Crystals that contain oxygen: search by Fermi velocity

Problem: which of 9 crystals that contain oxygen has a Fermi velocity of 3.8 ×10⁵ m/s within 0.2 ×10⁵ m/s? The Fermi velocity is calculated one candidate at a time with AM05 in SIESTA 5.4.2. All calculations use structures previously relaxed with r2SCAN.

The following table gives the known mean atomic mass of all candidates.

```
candidate  structure  mean atomic mass (u)
CoPdO2          R-3m                 49.34
CuPdO2          R-3m                 50.49
SrAgO2        P4/mmm                 56.87
VGaO2           R-3m                 38.17
SrLiO2        P4/mmm                 31.64
SrCuO2        P4/mmm                 45.79
ZnPdO2          R-3m                 50.95
MnPdO2          R-3m                 48.34
FePdO2          R-3m                 48.57
```

In earlier results for crystals that contain oxygen, the Fermi velocity mostly rises with the mean atomic mass: a higher mean atomic mass goes with a higher Fermi velocity. The candidates are chosen accordingly.

Calculation begins with CoPdO2, which gives 3.5 ×10⁵ m/s.

The value is below the target, which calls for a higher mean atomic mass. CuPdO2, at 50.49 u, gives 3.1 ×10⁵ m/s.

The result for CuPdO2 runs counter to the expected trend and moves away from the target, which shows that more than the mean atomic mass is involved. Further candidates are calculated. Since the value lies below the target, ZnPdO2 is chosen for its higher mean atomic mass of 50.95 u. It yields 3.8 ×10⁵ m/s.

The tolerance is met, and this crystal is the one looked for. The search took three runs.